# Using the strain along [001] under uniaxial stress to reach a given transverse strain for Li4SiGeO6 (Cm)

We look for the strain along [001] under uniaxial stress that brings the transverse strain of Li4SiGeO6 (Cm) to -0.593 %, with a tolerance of 0.070 %, using rigid-ion Morse calculations in LAMMPS. The set of available settings is limited to -2.4, -1.2, +1.2 and +2.4 %.

Starting at -2.4 %, we obtain 0.749 %. At this stage the value is too high. We know that a crystal that is stretched in one direction usually shrinks across it, so we move to +1.2 % and obtain -0.307 %. From a straight line through the two most recent points, the target lies near +2.2 %. At +2.4 %, the nearest available setting, the result is -0.576 %. This is within the tolerance, so the search stops here.

Below is a summary of all the runs, kept in the order in which they were made.

| strain (%) | transverse strain (%) |
|---|---|
| -2.4 | 0.749 |
| 1.2 | -0.307 |
| 2.4 | -0.576 |